For CdS (wurtzite), we look for the biaxial strain in the (0001) plane at which the volume per atom equals 25.21 Å³ within a tolerance of 0.02 Å³. The answer is found by running PBEsol calculations in VASP 6.6.1 at several settings. Runs can be carried out at 0, +0.5, +1 and +1.5 % and at no other settings.

At 0 %, the starting point, the calculation yields 24.82 Å³. The value so far was too low, and since stretching a crystal usually gives it more volume, the search moved to +0.5 %, which gave 24.95 Å³. From a straight line through the previous two points, the target should lie at about +1.50 %. The run at +1.5 %, the closest setting available, returns 25.20 Å³. That result lies close enough to the target of 25.21 Å³, and no further runs were needed.